**Search over pressure for a target mean nearest-neighbour distance of Cs2MnAuCl6 (P-3m1)**

The question addressed is at which pressure the mean nearest-neighbour distance of Cs2MnAuCl6 (P-3m1) reaches 2.67 Å, within 0.01 Å. This is answered by PET-OMat-S calculations in UPET 0.3.1. Runs are possible at 0, 2, 4, 6 and 8 GPa and at no other settings.

A first run was made at 0 GPa, giving 2.76 Å. Because pressure usually brings the atoms closer together, a value that is too high indicates on which side the next setting should lie. The run is therefore made with 2 GPa. It gives 2.71 Å.

A straight line through the last two runs reaches the target at about 3.6 GPa. The nearest available setting, 4 GPa, was run next and gave 2.67 Å. As the target is reached within the tolerance, the search is stopped. Three runs were made in all.